At which pressure does the band gap of AlCl3 (C2/m) reach 5.143 eV, within 0.010 eV? Calculations with PBE+D3(BJ) in VASP answer this. The available settings are 0, 1, 2 and 4 GPa, and no other values can be run.

At 1 GPa, the first calculation gives 5.041 eV.

This is too low, and a single run does not show which way to go, so a second run is made at 2 GPa. It gives 4.964 eV.

A linear estimate based on the last two runs gives about −0.3 GPa. Running at the nearest setting, 0 GPa, yields 5.144 eV.

This is within the tolerance of the target, so the search ends here.